# The Young's modulus of crystals of space group Pmmm: selection of a crystal with the wanted value

Sought is the crystal among 13 crystals of space group Pmmm with a Young's modulus of 231 GPa, within 8 GPa. The Young's modulus is calculated one candidate at a time with PET-OMat-S in UPET 0.3.1.

Earlier calculations give the following values of mean nearest-neighbour distance for the candidates.

```
candidate,mean nearest-neighbour distance (Å)
Mn3Co3Ni2N2,2.02
AlCoNiIr,2.57
NiAg2Pd,2.74
Nb2CoNi,2.70
ZrHfMo2O8,2.18
CrFePt2,2.66
NbAlCoNi,2.57
Fe3Ni8Pt,2.50
Ti4Al7Pt,2.77
W2SiGe,2.59
Mn2CuIr,2.58
MnCo3,2.47
AlNiCuIr,2.53
```

Earlier results for crystals of space group Pmmm show that those with a larger mean nearest-neighbour distance mostly have a lower Young's modulus. This is used to guide the choice of candidates.

AlNiCuIr is calculated first, giving 187 GPa. This is too low, so a crystal with a smaller mean nearest-neighbour distance is taken next: MnCo3, with 2.47 Å. It gives 256 GPa. A straight line through the last two points meets the target at a mean nearest-neighbour distance of about 2.49 Å. The nearest remaining crystal is Fe3Ni8Pt (2.50 Å), which gives 236 GPa. The crystal sought is thus identified after three runs.